The aim was to find the biaxial strain in the (001) plane at which the band gap of Si9Ge (I-4) reached 0.298 eV within 0.010 eV. This was determined from PBE calculations in SIESTA 5.4.2. Structural relaxation had been carried out beforehand with PBEsol, and those structures were used without change. The grid of settings comprised -2.4, -1.6, -0.8 and 0 % only.

The initial setting was -1.6 %, giving 0.385 eV. Since the value was above the target and one run gave no indication of direction, a second calculation was performed at -0.8 %, yielding 0.477 eV.

The straight line through the previous two runs crossed the target at about -2.36 %. At -2.4 %, the setting nearest to this, the value was 0.294 eV. The result met the target of 0.298 eV within the tolerance, so no further runs were made.